### Fe2PBr (R-3m): finding the pressure that gives the wanted Fermi velocity

For Fe2PBr (R-3m), which pressure gives a Fermi velocity of 1.955 ×10⁵ m/s? A result within 0.020 ×10⁵ m/s counts. We find out with revTPSS in VASP 6.6.1. Keep the available settings in mind. They are 0, 3, 6 and 9 GPa, and nothing in between.

The first try is at 0 GPa, and it gives 1.681 ×10⁵ m/s. The first run sat at one end of the settings, and the value was too low. There is nowhere to go but the other way. So the next run uses 6 GPa, which gives 1.967 ×10⁵ m/s. That falls within the tolerance. We are done after two runs. Between the runs, interpolation gives about 5.75 GPa for exactly 1.955 ×10⁵ m/s.